We sought the biaxial strain in the (0001) plane at which the strain normal to the plane of Mo2Se3S (P-3m1) reaches -0.330 %, within 0.060 %, using PBE+D3(BJ) calculations in VASP. Within this study, runs can be made at -1.6, -0.8, +0.8 and +1.6 % and at no other setting.

A first calculation at -1.6 % results in 0.655 %.

At this stage the result was too high. It is known that a crystal that is stretched in a plane usually gets thinner across it, so -0.8 % was chosen next, giving 0.322 %.

At +0.8 %, the setting closest to the linear estimate of +0.77 %, the result is -0.306 %.

The result agrees with the target of -0.330 % within the tolerance, so the search stopped here.